## A search over the biaxial strain in the (001) plane for a wanted density of GaP (zinc blende)

For GaP (zinc blende), the biaxial strain in the (001) plane is to be found at which the density comes to 4.076 g/cm³ ± 0.010 g/cm³. Each setting is calculated with PET-MAD-S 1.6 in UPET 0.3.1. The possible settings for a run are limited to -1.5, 0, +1.5 and +3 %, so the answer has to be found among these values.

We begin at 0 %, which yields 4.136 g/cm³. The present result is too high, and stretching a crystal usually lowers its density. This points to +1.5 % as the next setting. There the value comes out at 4.070 g/cm³.

This meets the target of 4.076 g/cm³: at +1.5 % the value is 4.070 g/cm³. The search took two runs. For reference, interpolating between the runs gives about +1.36 % as the setting for exactly 4.076 g/cm³.